The question here is which thickness of a film with (11-20) faces brings the mean nearest-neighbour distance of TaMoC2 (P-6m2) to 2.128 Å within 0.001 Å, and we address it with SevenNet-l3i5 in SevenNet. Only the settings 4.4, 5.9, 7.3 and 8.8 Å were available for the calculations, and any answer must be drawn from them.

The search opens with a run at 5.9 Å, which gives 2.094 Å. The value is too low. Because one run cannot indicate the direction, a second one at 8.8 Å is needed, and it gives 2.131 Å. The results at 5.9 Å and 8.8 Å enclose the target, so 7.3 Å, between them, is tried next. It yields 2.128 Å. This meets the target of 2.128 Å within the tolerance, and the search stops.